# Crystals of space group P-3m1: which one has the wanted density

The question is which of 14 crystals of space group P-3m1 has a density of 7.4 g/cm³, within 0.6 g/cm³. The density is calculated with PBE in VASP 6.6.1, one candidate at a time.

The mean atomic mass is already known for each candidate. It is listed below.

| candidate | mean atomic mass (u) |
|---|---|
| Li2Br3 | 51 |
| SnPb2Se3 | 128 |
| RhIr2 | 162 |
| Ca2RuO3 | 38 |
| Sn5H | 99 |
| Sn2P3 | 66 |
| Zr2ZnN2 | 55 |
| MgGa2O2 | 39 |
| ScAl5 | 30 |
| Ru3B2 | 65 |
| Hf3SnS8 | 76 |
| W5C | 155 |
| Ca2B3 | 23 |
| ScAl2Sb2As | 70 |

Earlier results for crystals of space group P-3m1 show a trend. Those with a higher mean atomic mass mostly have a higher density. This trend guides the choice of candidates.

First, RhIr2 is calculated. It gives 18.6 g/cm³. This is too high. So a crystal with a lower mean atomic mass is next: Sn2P3, with 66 u. It gives 4.4 g/cm³. The last two results, joined by a straight line, suggest a mean atomic mass of about 86 u. Hf3SnS8 is nearest among those left, at 76 u. It gives 4.9 g/cm³. From a straight line through the last two results, the mean atomic mass should be about 126 u. SnPb2Se3, with 128 u, is the nearest one left. It gives 7.3 g/cm³. This crystal meets the target. No further candidates were checked.